# Selecting by maximum zone-centre phonon frequency without LO shift from a set of crystals of space group C2/c

Which of 10 crystals of space group C2/c has a maximum zone-centre phonon frequency without LO shift of 136.93 cm⁻¹, within 7.00 cm⁻¹? The maximum zone-centre phonon frequency without LO shift is calculated with PET-OMAD-S in UPET 0.3.1, one candidate at a time. The table below lists the mean nearest-neighbour distance for each candidate, taken from earlier calculations.

```
candidate  mean nearest-neighbour distance (Å)
AlInSe2                                 2.5882
K2Bi4S7                                 2.6537
AuSb4                                   2.7952
AlInS2                                  2.4335
Al5Cu6                                  2.4429
Hf4CN3                                  2.2452
ScPS2                                   2.2701
NaBiO2                                  2.2008
NiAs2                                   2.2950
Si5Sn3                                  2.4402
```

Since earlier results for crystals of space group C2/c show the maximum zone-centre phonon frequency without LO shift mostly falling as the mean nearest-neighbour distance rises, we choose candidates with this in mind.

Our first choice is Si5Sn3, which gives 464.01 cm⁻¹. Too high. We therefore choose AuSb4, whose mean nearest-neighbour distance is larger (2.7952 Å), and find 141.42 cm⁻¹. We have found the crystal we were looking for, which ends the search.